### Finding the biaxial strain in the (100) plane that gives SiO2 (I4/mmm) a set in-plane stress

Goal: an in-plane stress of −1.21 GPa ± 0.20 GPa for SiO2 (I4/mmm), by varying the biaxial strain in the (100) plane. Calculations: MACE-MPA-0, MACE 0.3.16. The calculations can be run at -2, -1, +1 and +2 % and at no other setting.

First, at −1 %, the result is −0.77 GPa.

Because more stretching needs more tensile stress, a value that is too high calls for −2 %. Result: −1.86 GPa. Neither −2 % nor −1 %, adjacent settings whose results straddle −1.21 GPa, is within the tolerance. The nearer result is that of −1 %, −0.77 GPa, and interpolating between the two gives roughly −1.4 %.